Searching among crystals of space group P6_3mc that contain oxygen for a crystal with a chosen formation energy

The aim is to find which of 14 crystals of space group P6_3mc that contain oxygen has a formation energy of -1.937 eV/atom, within 0.040 eV/atom, calculating one candidate at a time with PBE+U in VASP 6.6.1. Listed here is volume per atom for the candidates, as found in earlier calculations.

| candidate | volume per atom (Å³) |
|---|---|
| RbCrSe2O6 | 16.93 |
| Cr3Co2O8 | 10.32 |
| MnTl6O4 | 28.54 |
| Rb6FeO4 | 26.02 |
| Cs3K3FeO4 | 29.29 |
| NbMn3Cu2O8 | 11.50 |
| Na3Tl3CoO4 | 17.61 |
| CsCrTe2O6 | 19.06 |
| K6NiO4 | 19.26 |
| RbMnSe2O6 | 17.36 |
| Na2Mn3RuO8 | 11.85 |
| Cs6NiO4 | 29.79 |
| Rb6NiO4 | 22.47 |
| NiAg6O4 | 14.86 |

Guiding the choice is a rule from earlier results for crystals of space group P6_3mc that contain oxygen: a larger volume per atom mostly comes with a higher formation energy.

A first calculation on Cs3K3FeO4 yields -1.291 eV/atom.

Too high. Next is K6NiO4, whose volume per atom of 19.26 Å³ is smaller, with a result of -1.268 eV/atom.

The result for K6NiO4 moved away from the target, against the rule of thumb, so volume per atom is not all that counts. The search goes on. Since the result is too high, NbMn3Cu2O8 is chosen next for its smaller volume per atom of 11.50 Å³, and it gives -1.929 eV/atom.

With this result the crystal that was looked for has been found.